At what biaxial strain in the (100) plane does the strain normal to the plane of In8TeSe6S (Cm) reach 0.63 %, to within 0.10 %? We answer this with calculations using r2SCAN+D3(BJ) in the unnamed plane-wave code. The choice is restricted to -1.6, -0.8, +0.8 and +1.6 %, since these are the only settings at which a run can be made.

At -1.6 %, the starting point, the result is 1.21 %. So far the value is too high. Physics gives a clear hint here: a crystal that is stretched in a plane usually gets thinner across it. Following that hint, we move to -0.8 % and obtain 0.64 %. This meets the tolerance, and no further runs are needed.